Question: which of 9 crystals that contain germanium reaches a minimum direct gap of 2.02 eV, within 0.20 eV? I answer it one calculation at a time, with HSE06@PBE in GPAW. Structural relaxation was done separately, with r2SCAN. Each candidate with its known mean atomic mass:

```json
[
  {"candidate": "SiGeO4", "structure": "Cmmm", "mean atomic mass (u)": 27.45},
  {"candidate": "Sr2MgGe2O7", "structure": "P-42_1m", "mean atomic mass (u)": 38.07},
  {"candidate": "ZrSi2Ge4SnO16", "structure": "Cm", "mean atomic mass (u)": 33.86},
  {"candidate": "CsGeCl3", "structure": "cubic perovskite", "mean atomic mass (u)": 62.38},
  {"candidate": "HfGeO4", "structure": "P-6m2", "mean atomic mass (u)": 52.52},
  {"candidate": "MgCdWGeO6", "structure": "R3", "mean atomic mass (u)": 48.92},
  {"candidate": "SiGe", "structure": "P-6m2", "mean atomic mass (u)": 50.36},
  {"candidate": "SiGeSn2O8", "structure": "I-4", "mean atomic mass (u)": 38.84},
  {"candidate": "Hf3SiGe2N8", "structure": "Pm", "mean atomic mass (u)": 58.63}
]
```

For crystals that contain germanium, I know from earlier results that the minimum direct gap is mostly smaller when the mean atomic mass is higher. I pick candidates accordingly. The first calculation, for Sr2MgGe2O7, gives 5.56 eV. Too high. Moving to a higher mean atomic mass, the next choice is CsGeCl3 (62.38 u), which yields 1.39 eV. A linear estimate gives a mean atomic mass of about 58.71 u. Among the remaining candidates, Hf3SiGe2N8 is closest with 58.63 u. It gives 3.32 eV. The search did not find the crystal. I expect its mean atomic mass to be between 58.63 u and 62.38 u, given the results so far and the rule that guided the search. No untried candidate lies in that window. The nearest was CsGeCl3, at 1.39 eV.